Memo: minimum optical phonon frequency requirement and candidate selection among crystals of space group R3m

This memo reports a search among 11 crystals of space group R3m for one with a minimum optical phonon frequency of 162 cm⁻¹, to within 3 cm⁻¹. Candidates are calculated one after another with PBEsol using the unnamed code.

Each candidate's mean atomic mass is available beforehand, as listed here.

```
candidate   mean atomic mass (u)
AlGaIn2As4                    78
ZrHfSn2O6                     60
InTlPN                        91
AlGaIn2N4                     48
GaInSb2                      107
Mn2TeSe                       79
TiSiC2                        25
GePb2C                       125
Nb3CN                         61
AlGaIn2P4                     56
InBP2                         47
```

Among crystals of space group R3m, a higher mean atomic mass has mostly gone with a lower minimum optical phonon frequency in earlier results, and the search uses this as a guide.

A first calculation for GePb2C returns 38 cm⁻¹.

The value is below target. A lower mean atomic mass should help, so InBP2 (mean atomic mass 47 u) was run next and gives 82 cm⁻¹.

Since the result falls short, TiSiC2 is chosen for its lower mean atomic mass of 25 u. Result: 164 cm⁻¹.

Target of 162 cm⁻¹ met. This crystal is the one the search was after.